Calculations with PBE+D3 in SIESTA 5.4.2 are carried out at several values of the pressure until the lattice parameter a of K2S (antifluorite) lies within 0.030 Å of 6.806 Å. Runs can be performed only at 0, 2, 4, 6 and 8 GPa.

The first calculation, at 4 GPa, yields 7.040 Å.

The last value was too high, and pressure usually shortens the lattice parameters. Accordingly, 6 GPa is tried next and yields 6.923 Å.

Drawing a straight line through the two latest results gives roughly 8.0 GPa. The run is made at 8 GPa, the nearest available, and returns 6.824 Å.

This falls within the tolerance of the target, so the search ends.